Finding a crystal with a given formation energy among crystals that contain zinc

Goal: one of 8 crystals that contain zinc with a formation energy of -0.41 eV/atom, within 0.02 eV/atom. Candidates are calculated singly with vdW-DF-cx in SIESTA 5.4.2. The mean nearest-neighbour distance of each candidate is known from earlier calculations and is listed below.

<table>
<tr><th>candidate</th><th>structure</th><th>mean nearest-neighbour distance (Å)</th></tr>
<tr><td>ZnBe3Te2S2</td><td>R3m</td><td>2.2797</td></tr>
<tr><td>ZnSn2SeS2</td><td>Imm2</td><td>2.5089</td></tr>
<tr><td>Ca3ZnO4</td><td>Pmm2</td><td>2.1705</td></tr>
<tr><td>ZnHgSe2</td><td>P3m1</td><td>2.5631</td></tr>
<tr><td>TiZnCu2Se4</td><td>I-42m</td><td>2.4325</td></tr>
<tr><td>ZnAg2SnS4</td><td>I-4</td><td>2.3972</td></tr>
<tr><td>HgZnTe2</td><td>P3m1</td><td>2.7480</td></tr>
<tr><td>ZnCdTe2</td><td>R-3m</td><td>2.9178</td></tr>
</table>

For crystals that contain zinc, earlier results link a larger mean nearest-neighbour distance to a higher formation energy in most cases. I pick candidates with this in mind.

My first run is for Ca3ZnO4, and the result is -2.70 eV/atom.

Below the target. A crystal with a larger mean nearest-neighbour distance comes next, ZnCdTe2 with 2.9178 Å, giving -0.20 eV/atom.

The result is above the target. Next is HgZnTe2, with a smaller mean nearest-neighbour distance of 2.7480 Å, which gives -0.18 eV/atom.

The result for HgZnTe2 moved away from the target, against the rule of thumb, so the mean nearest-neighbour distance is not all that counts. I continue the search. Since the value is too high, the next candidate should have a smaller mean nearest-neighbour distance. We take ZnHgSe2, with 2.5631 Å, which gives -0.40 eV/atom.

This crystal meets the target, and I end the search.